The goal is the share of In replaced by Sc at which InN (rock salt) has a shear modulus of 142.49 GPa, to within 3.00 GPa. Runs use r2SCAN in VASP. Only the settings 0, 25, 50, 75 and 100 % are available for runs.

The search begins at 25 %, with a result of 114.59 GPa.

The value is too low. With a single point the direction is unclear, so we try 0 %, which gives 108.88 GPa.

Wrong direction. A run at 75 %, on the opposite side, yields 144.14 GPa.

This meets the target of 142.49 GPa within tolerance, and the search ends after three runs in total.